### Search among crystals of space group P-62m for a set elastic constant C13

Target: an elastic constant C13 of 238.39 GPa, within 6.00 GPa, for one of 11 crystals of space group P-62m. Calculations are done one at a time with MACE-MPA-0 in MACE. Listed here: mean nearest-neighbour distance for every candidate, taken from earlier calculations.

```
candidate    mean nearest-neighbour distance (Å)
HfRhSi                                     2.587
Ti6SiGe2                                   2.594
Ta2MoN3                                    2.040
Zr6ZnSb2                                   2.856
CoMoSi                                     2.376
TiNiGe                                     2.472
ScPdSi                                     2.626
Zr3Al3Cu2Rh                                2.627
Li6PtPb2                                   2.745
FeMoB                                      2.231
Zr3Al3NiCu2                                2.586
```

Choice of candidate uses a trend from earlier results: among crystals of space group P-62m, those with a larger mean nearest-neighbour distance mostly have a lower elastic constant C13.

First candidate: Zr3Al3Cu2Rh, with an elastic constant C13 of 94.04 GPa. The result lies below the target. The next candidate therefore has a smaller mean nearest-neighbour distance: FeMoB, at 2.231 Å, which gives 234.17 GPa. This is the crystal that was looked for, so the search stops here.